Target: a minimum direct gap of 5.574 eV, within 0.200 eV, among 13 crystals of three elements. Each candidate is calculated with AM05 in ABINIT, one after the other. These calculations start from structures relaxed with another method, PBE. The table below gives the known mean atomic mass for every candidate.

```
candidate,mean atomic mass (u)
YAlO3 (P6_3/mmc),32.8
AlNO4 (I-4),17.5
Mg3HgO4 (Cmmm),42.2
Pb2SeS (P4/mmm),131.4
PbTiO3 (cubic perovskite),60.6
ScInN2 (P3m1),46.9
AlHO2 (Pmn2_1),15.0
SnTeO4 (Cmmm),51.7
AlPO4 (I-4),20.3
TiSiC2 (P3m1),25.0
KNbO3 (Amm2),36.0
AlBiO3 (R3c),56.8
Cs5RbBr6 (P2/m),102.5
```

Among crystals of three elements, a higher mean atomic mass mostly goes with a smaller minimum direct gap, according to earlier results. This guides the choice of candidates. First calculated is Mg3HgO4. Its minimum direct gap comes out as 1.032 eV. To raise the result, the search moves to a lower mean atomic mass, choosing AlHO2 (15.0 u). Its result is 5.672 eV. With this value inside the tolerance, the crystal is the one sought, and the workflow finishes after two runs.